# Finding the pressure at which ZnPbTe2 (R-3m) reaches a target lattice parameter a

At what pressure is the lattice parameter a of ZnPbTe2 (R-3m) 4.13 Å, to within 0.01 Å? We find out with PBEsol calculations in GPAW. Runs are possible only at 0, 1, 2, 3 and 4 GPa.

At 0 GPa, the first result is 4.23 Å.

The value so far is too high. Since pressure usually shortens the lattice parameters, the next run uses 2 GPa. It gives 4.17 Å.

The linear estimate from the last two runs is about 3.3 GPa. We run at 3 GPa, the closest available setting, and get 4.15 Å.

A straight line through the last two runs reaches the target near 4.0 GPa. The nearest available setting is 4 GPa, which gives 4.13 Å.

With this result inside the tolerance, the search ends. It takes four runs in all.